### Screening sheets that contain tungsten for a prescribed minimum direct gap

Among 10 sheets that contain tungsten, one is to be found whose minimum direct gap equals 1.07 eV within a tolerance of 0.06 eV. The candidates are calculated one after another, with r2SCAN+rVV10 in the unnamed code.

Earlier calculations provide the mean nearest-neighbour distance for every candidate, as given in the following table.

```
candidate          form  mean nearest-neighbour distance (Å)
WS2            4 layers                               2.4066
Ag2WSe4    single layer                               2.4373
W4S3O5     single layer                               2.1130
ZnWO4          2 layers                               1.8419
WTe2           4 layers                               2.7222
CrWO6      single layer                               1.7032
WMoSe4         2 layers                               2.5263
WMoO6      single layer                               1.7670
WMoTe4         3 layers                               2.7195
CrW2MoO12  single layer                               1.7267
```

Earlier results for sheets that contain tungsten show a tendency for a larger mean nearest-neighbour distance to go with a smaller minimum direct gap, and this tendency guides the search.

WMoO6 is calculated first. The result is 2.63 eV.

As the result is too high, WMoSe4 is taken next, its mean nearest-neighbour distance of 2.5263 Å being larger. The calculation gives 1.52 eV.

This is too high, so a crystal with a larger mean nearest-neighbour distance is taken next: WTe2, whose mean nearest-neighbour distance is 2.7222 Å. It gives 1.10 eV.

Since the target of 1.07 eV is met within the tolerance, this crystal is taken as the answer.